For SnO (P4/nmm) I look for the biaxial strain in the (001) plane that brings the maximum zone-centre phonon frequency without LO shift to 451 cm⁻¹, give or take 2 cm⁻¹, using PBE+D3(BJ) in the unnamed code. The settings available to me are -2.25, -1.5, -0.75 and 0 %, and no others.

I start at −0.75 %, which gives 463 cm⁻¹.

The value is above the target, but one point is not enough to know which way to go. At −1.5 % I get 476 cm⁻¹.

The linear estimate from the last two runs is about −0.06 %. Nearest setting available: 0 %. Result: 450 cm⁻¹.

The run at 0 % gives 450 cm⁻¹, which meets the target. I stop here after three runs.